### Searching crystals of space group P4_2/mnm for a target formation energy

The search covers 16 crystals of space group P4_2/mnm and seeks a formation energy of -2.60 eV/atom, within 0.10 eV/atom, using r2SCAN in VASP for one candidate after another. The table below gives the known mean atomic mass for all candidates.

| candidate | mean atomic mass (u) |
|---|---|
| MgCu4P2 | 49 |
| Fe2TeSe6 | 79 |
| In3Fe | 100 |
| Nb2MoO6 | 42 |
| Fe2TeS6 | 48 |
| Al3Ru | 46 |
| HfO2 | 70 |
| HfNi4P2 | 68 |
| AlSb | 74 |
| Ta2PtO6 | 73 |
| In3Os | 134 |
| Nb2WO6 | 52 |
| Tl3Fe | 167 |
| GaSb | 96 |
| Ga3Fe | 66 |
| SnO2 | 50 |

In earlier results for crystals of space group P4_2/mnm, the formation energy is mostly higher when the mean atomic mass is higher. The candidates are chosen with this in mind.

1. Starting with GaSb, the search obtains -0.15 eV/atom.
2. The value is too high, so Nb2MoO6, with a lower mean atomic mass of 42 u, comes next and gives -2.57 eV/atom.

With this match, the search concludes after two runs.